The search concerns which of 15 crystals that contain lead has a minimum direct gap of 3.68 eV to within 0.10 eV. Candidates are evaluated one by one using PBEsol0 in VASP. The crystal structures were not relaxed in these calculations but taken from a prior relaxation with PBEsol.

For every candidate, the mean atomic mass is already available and is listed below.

| candidate | structure | mean atomic mass (u) |
|---|---|---|
| Pb2TeSe | P3m1 | 155.24 |
| Ca2TiPbO6 | P4/mmm | 43.12 |
| Cs2PbI3Cl3 | R3m | 106.67 |
| ZrTiPb2O6 | I4mm | 64.95 |
| Sr2TiPbO6 | P4/mmm | 52.63 |
| Pb2TeS | R-3m | 143.51 |
| SnPbO3 | P4mm | 74.78 |
| SrTi2PbO6 | Pmm2 | 48.65 |
| Ca2HfPbO6 | P4/mmm | 56.18 |
| Pb2SeS | R-3m | 131.36 |
| PbTiO3 | cubic perovskite | 60.61 |
| HgPb3Te3Se | R3m | 160.50 |
| Cs2Pb2IBr2Cl3 | Pmm2 | 107.33 |
| PbTiO3 | R3m | 60.61 |
| ZrTiPb2O6 | Pmm2 | 64.95 |

Earlier results for crystals that contain lead show that a higher mean atomic mass mostly goes with a smaller minimum direct gap, and this trend is used to guide the choice of candidates.

1. For Sr2TiPbO6, chosen as the starting candidate, the minimum direct gap is found to be 3.09 eV.
2. Since this result is too low, a crystal with a lower mean atomic mass is selected next: Ca2TiPbO6, with 43.12 u, which gives 3.66 eV.

This result is within the tolerance, so this crystal was identified as the one sought.